The question addressed is at which biaxial strain in the (010) plane the volume per atom of TaNbIn2O8 (P2) comes to 12.09 Å³, within 0.03 Å³. It is answered with PET-MAD-S 1.6 calculations in UPET 0.3.1. Runs are restricted to -2.4, -1.2, 0, +1.2 and +2.4 %.

The search is started at +1.2 %, where 12.18 Å³ is obtained.

Because stretching a crystal usually gives it more volume, and the value so far is too high, the search was moved to -1.2 %. A value of 11.90 Å³ was found.

A straight line through the last two runs reaches the target at about +0.4 %. The nearest available setting, 0 %, gives 12.04 Å³.

12.09 Å³ is bracketed by the results for 0 % and +1.2 %, two neighbouring settings, but neither result is within the tolerance, so no setting is found. The nearest result, 12.04 Å³, was obtained for 0 %. Interpolation along a straight line between the two gives about +0.4 %.